Calculations with MACE-MPA-0 in MACE 0.3.16 determine at which share of Ge replaced by As the distance to the site's neighbours of Si3Ge4Sn (Pmm2) reaches 2.5732 Å within 0.0006 Å. The accessible settings are limited to 0, 6.25, 12.5 and 25 %.

We start at 25 %, which gives 2.5846 Å.

The first run, at the limit of the available settings, gave too high a value. Only the settings on one side are left, and 12.5 % is tried next: 2.5752 Å.

The step was in the right direction but too short. Going further, to 6.25 %, gives 2.5736 Å.

This lies within tolerance, so the search stops after three runs.